The question was which of 12 crystals of space group Amm2 has a formation energy of -3.2085 eV/atom, within 0.1000 eV/atom. The formation energy was calculated with MACE-MPA-0 in MACE, for one candidate at a time.

The mean nearest-neighbour distance of each candidate is known from earlier calculations and is listed below.

```
candidate   mean nearest-neighbour distance (Å)
BaCaZr2O6                                2.1759
PdWMoSi3                                 2.5608
GaTlTeSe                                 2.7412
Ge7C                                     2.2378
Ba2ScTaO6                                2.1698
NbW2Mo3                                  2.7326
WMo                                      2.7374
VWSi3Ge                                  2.5888
Al2GaBP3N                                1.9870
BaNb6O16                                 1.9935
YScAlN3                                  2.1317
ZrHfAl4O10                               1.8958
```

Earlier results for crystals of space group Amm2 show that those with a larger mean nearest-neighbour distance mostly have a higher formation energy, and this was used to guide the choice of candidates.

A value of 0.2799 eV/atom was obtained for Ge7C, the first candidate.

To bring the result down, ZrHfAl4O10 was taken next, as its mean nearest-neighbour distance of 1.8958 Å is smaller. It gave -3.2787 eV/atom.

This crystal is therefore the one that was looked for, and the search was ended there.